The aim is to find the thickness of a film with (10-10) faces at which TaN (NiAs type) has a density of states near the Fermi level of 0.29 states/eV per atom, to within 0.01 states/eV per atom. The runs use PBE in GPAW with local orbitals. All structures used here come from a prior relaxation with PBEsol. We can only run the calculations at 5, 7.5, 10 and 12.5 Å.

We start at 5 Å and get 0.55 states/eV per atom.

The value from the first run, made at the extreme setting, is too high. With only one direction left, we take 10 Å next. The result is 0.37 states/eV per atom.

The last step went the right way but not far enough, so we go further, to 12.5 Å. It gives 0.29 states/eV per atom.

This is close enough to 0.29 states/eV per atom: 0.29 states/eV per atom at 12.5 Å, found in three runs.